This search uses PBE in GPAW to calculate the band gap of 8 crystals that contain iodine, one at a time, until one comes to 0.4 eV within 0.1 eV.

The table below shows each candidate's formation energy, as found in earlier calculations.

| candidate | structure | formation energy (eV/atom) |
|---|---|---|
| Cs2PtI6 | Fm-3m | −0.970 |
| TlPbI3 | cubic perovskite | −0.647 |
| MnNiPI | P3m1 | −0.077 |
| CsPbIF2 | Pmmm | −2.039 |
| K2OsI5Br | I4mm | −0.747 |
| Cr2PI | Amm2 | −0.014 |
| Sc2PI3 | P4/mmm | −0.942 |
| CsK3I2Br2 | I4/mmm | −1.702 |

The choice is guided by a trend seen earlier for crystals that contain iodine: those with a higher formation energy tend to have a smaller band gap.

We start with K2OsI5Br. Its band gap comes out at 0.0 eV. The result is below the target. Moving to a lower formation energy, we try Sc2PI3 (−0.942 eV/atom), which gives 0.0 eV. That is too low, so a crystal with a lower formation energy is next: Cs2PtI6, whose formation energy is −0.970 eV/atom. It gives 0.6 eV. The results so far, together with the search rule, narrow the wanted formation energy to between −0.970 eV/atom and −0.942 eV/atom. Unfortunately, no candidate left to try falls there, so the search ends here. The closest value we saw was 0.6 eV, for Cs2PtI6.